TaNbIr4Mo2Si4 (Pm): setting the volume per atom by changing the biaxial strain in the (001) plane

This search looks for the biaxial strain in the (001) plane at which the volume per atom of TaNbIr4Mo2Si4 (Pm) comes to 14.18 Å³, within 0.02 Å³. Each run uses PBEsol in VASP 6.6.1. Only the values -2.4, -1.6, -0.8 and 0 % can be sampled in the calculations.

A first run at 0 % yields 14.32 Å³. The value so far is too high. We know that stretching a crystal usually gives it more volume. The next run therefore used −0.8 %. It gave 14.18 Å³. This is within the tolerance of the target. The search ends here.